## Finding the pressure that gives Mg5ZnO6 (P31m) a wanted minimum direct gap

This section searches for the pressure that brings the minimum direct gap of Mg5ZnO6 (P31m) to 3.450 eV, within 0.030 eV. All runs use PBEsol in VASP 6.6.1. For this question, the available settings are 0, 5, 10, 15 and 20 GPa, and we cannot compute any values in between.

The search starts at 0 GPa, where the result is 2.914 eV. I start at one end of the range, and the result falls short. This leaves settings on one side only. With 5 GPa, the value becomes 3.039 eV. A straight line through the last two runs reaches the target at about 21.4 GPa. The nearest available setting is 20 GPa, which gives 3.569 eV. A linear estimate from the last two points puts the target at about 16.6 GPa. The closest setting available is 15 GPa, and it yields 3.441 eV. The search stops here, with four runs in total, because this value matches 3.450 eV closely enough.

To keep track of the steps, the table below sets out every run in the order in which it happens.

```
pressure (GPa)  minimum direct gap (eV)
0                                 2.914
5                                 3.039
20                                3.569
15                                3.441
```